The volume per atom of Ga2TeSe (P-6m2) depends on the pressure. We look for the setting that gives 26.2 Å³, within 0.1 Å³. Each run uses PBE+D3(BJ) in the unnamed plane-wave code. We restrict the search to the settings we can compute, which are 0, 1, 2, 3 and 4 GPa.

At 0 GPa the calculation gives 27.1 Å³. Physics points the way here: pressure lowers the volume per atom. With the value too high, we pick 2 GPa. The result is 25.5 Å³. We draw a straight line through the last two results. It hits the target near 1.1 GPa. We run at 1 GPa, the closest setting, and get 26.2 Å³. This meets the target of 26.2 Å³. The search ends.